# Band gap across crystals of space group Imm2 that contain oxygen

I used PBE in VASP to find which of 13 crystals of space group Imm2 that contain oxygen reaches a band gap of 1.30 eV. The tolerance was 0.10 eV, and each run covered one candidate. From earlier calculations we have the formation energy for each candidate:

| candidate | formation energy (eV/atom) |
|---|---|
| KNaLa2Ti4O12 | -3.065 |
| TiAl2PbO6 | -2.439 |
| HfAl2PbO6 | -2.607 |
| Mg2ZnHgO4 | -1.618 |
| LaLuAl2O6 | -3.299 |
| Mg3ZnO4 | -2.365 |
| BaMgMnO3 | -2.227 |
| MgCu2O3 | -1.128 |
| Zn3SeO2 | -1.089 |
| AlInCu2O4 | -1.549 |
| SrAl2SnO6 | -2.484 |
| Sr6SiGeO2 | -1.372 |
| SiGe3O8 | -1.846 |

I went by a trend seen in earlier results for crystals of space group Imm2 that contain oxygen. Those with a higher formation energy mostly have a smaller band gap.

The first candidate is Sr6SiGeO2. Its band gap comes out as 0.22 eV.

That is too low. So the next candidate has a lower formation energy: BaMgMnO3, at -2.227 eV/atom. It gives 1.04 eV.

Joining the last two results with a straight line, the target falls at a formation energy of about -2.498 eV/atom. Of the remaining crystals, SrAl2SnO6 is closest, at -2.484 eV/atom. It gives 1.29 eV.

That settles it, after three runs in total.